Controlling the mean nearest-neighbour distance of Sc2GeTe4 (I-4m2) through the biaxial strain in the (001) plane

Calculations with PBEsol in ABINIT 10.8.3 were used to establish the biaxial strain in the (001) plane at which Sc2GeTe4 (I-4m2) attained a mean nearest-neighbour distance of 2.866 Å, with a tolerance of 0.001 Å. The grid of settings comprised 0, +0.8, +1.6 and +2.4 % only.

At 0 %, the initial calculation yielded 2.883 Å. A value that was too high came from the first run, which used an extreme setting. The remaining settings all lay on one side, so +0.8 % was taken next, with a result of 2.878 Å. A linear estimate from the last two runs placed the target near +2.72 %, so the next run was made at +2.4 %, the closest available setting. It gave 2.867 Å. This lay close enough to the target of 2.866 Å, and the search stopped after three runs.